Determination of the share of Te replaced by S at which CdTe (zinc blende) attains a specified density

Calculations with PET-MAD-S 1.6 in UPET are used to establish the share of Te replaced by S that gives CdTe (zinc blende) a density of 5.65 g/cm³, to within 0.05 g/cm³. Only the settings 0, 25, 50, 75 and 100 % can be used for runs.

The first run, at 75 %, gives 5.06 g/cm³. As the result is too low and a single run does not indicate the direction, a second calculation is performed at 25 %, yielding 5.51 g/cm³. The last two runs, joined by a straight line, put the target at roughly 9 %. The run is made at 0 %, the nearest available setting, and gives 5.66 g/cm³. The result agrees with the target, 5.65 g/cm³, to within the tolerance. The search is therefore stopped.